At which biaxial strain in the (001) plane does the minimum direct gap of Y2SiGeO7 (Pm) reach 4.288 eV, within 0.004 eV? We answer this with PBE calculations in Quantum ESPRESSO. Only the settings -2, -1, 0, +1 and +2 % are available for runs.

Starting at -1 % gives 4.280 eV. Since the value is too low and the direction is unknown, we try +1 %. This gives 4.203 eV.

Moving this way made things worse, so we turn to -2 %. This gives 4.302 eV. The target of 4.288 eV falls between the results for -2 % and -1 %. These are neighbouring settings, and no setting between them is available. Neither result is close enough. The nearest is -1 %, with 4.280 eV, and a straight line between the two results reaches the target at roughly -1.4 %.